### Share of Te replaced by Se as a route to a target mean nearest-neighbour distance in Bi2Te3 (R3m)

Calculations with rVV10 in Quantum ESPRESSO 7.5 are used to find the share of Te replaced by Se at which Bi2Te3 (R3m) has a mean nearest-neighbour distance of 2.9855 Å. A deviation of up to 0.0060 Å is accepted. The available settings are 0, 33.3, 66.7, 83.3 and 100 %, and no others can be run.

At 100 %, the first value is 2.9498 Å. The first result, from a setting at the edge of the range, falls short of the target. What is left lies on one side of that setting. The run with 83.3 % follows, and its result is 2.9678 Å.

A linear estimate from the last two runs points to about 67 %. The closest setting on offer is 66.7 %. It gives 2.9840 Å. This meets the target. At 66.7 % the value is 2.9840 Å, close enough to 2.9855 Å. It took three runs.